### ZrHfO4 (R-3m): choosing the pressure to obtain a given lattice parameter a

The question is at which pressure the lattice parameter a of ZrHfO4 (R-3m) reaches 3.6084 Å, to within 0.0010 Å. Calculations with MACE at the MACE-MPA-0 level are used to answer it. Calculations are, however, available only at 0, 1.5, 3, 4.5 and 6 GPa, so the answer must be drawn from these settings alone.

At 0 GPa, the calculation yields 3.6229 Å.

It is known that pressure usually shortens the lattice parameters. As the result obtained so far is too high, the search moves accordingly to 1.5 GPa, where the value is 3.6155 Å.

Drawing a straight line through the two most recent results, one expects the target at roughly 2.9 GPa. At 3 GPa, the nearest available setting, the value is 3.6082 Å.

This falls within the tolerance, and the search concludes after three runs.